Goal: the biaxial strain in the (0001) plane at which the mean nearest-neighbour distance of SiGe3Sn2 (P3m1) reaches 2.549 Å, within 0.002 Å. Calculations with PET-OMAD-S in UPET answer this. The available settings are limited to -1.5, -0.75, 0, +0.75 and +1.5 %.

Starting at 0 % gives 2.534 Å. It is known that stretching a crystal usually moves its atoms apart. With the value too low, the next setting is +0.75 %, and it gives 2.543 Å. A straight line through the last two runs reaches the target at about +1.25 %. The nearest available setting, +1.5 %, gives 2.550 Å. With 2.550 Å at +1.5 %, the target is met after three runs.